For K2NaCl3 (P-3m1), the biaxial strain in the (0001) plane giving a volume per atom of 27.64 Å³, within 0.04 Å³, was sought. The runs used PBEsol in VASP. Runs were available for -1.5, -0.75, 0, +0.75 and +1.5 %, and only for these.

The run at −1.5 % came first and yielded 26.98 Å³. 0 % was run next and gave 27.42 Å³. It lay on the side indicated by physics, since stretching a crystal usually gives it more volume and the value so far had been too low. Taking a straight line through the previous two runs, the target lay at about +0.75 %. +0.75 % was the nearest setting available and gave 27.64 Å³. The result lay within the tolerance of the target, so no further runs were made.